Volume per atom of GaP (zinc blende) as a function of strain along [111] under uniaxial stress

The volume per atom of GaP (zinc blende) was to be brought to 21.108 Å³, within 0.020 Å³, by choice of the strain along [111] under uniaxial stress. The runs used MACE-MPA-0 in MACE. The set of settings was fixed in advance at -2, -1, 0, +1 and +2 %, so runs could be made at these values only.

At 0 %, the first run gave 20.883 Å³.

With the value so far too low, the search moved to the side indicated by the physics, because stretching a crystal usually gives it more volume. The run at +2 % gave 21.102 Å³.

This was close enough to 21.108 Å³, and the search was closed after two runs.